Target: ionisation energy of 3.680 eV for CaMgGe (half-Heusler), within 0.020 eV. Setting to vary: thickness of a film with (110) faces. Calculations with r2SCAN in the unnamed code. The available settings are 4.8, 9.6, 14.4 and 19.2 Å. Nothing in between can be run.

Run 1, at 19.2 Å, gives 3.723 eV. The first run used the setting at one end of the range. Its value was too high. Only settings on one side are left, so 14.4 Å is next. It gives 3.719 eV. Good direction. Not enough. Tried 9.6 Å: 3.674 eV. This meets the target of 3.680 eV. Done after three runs.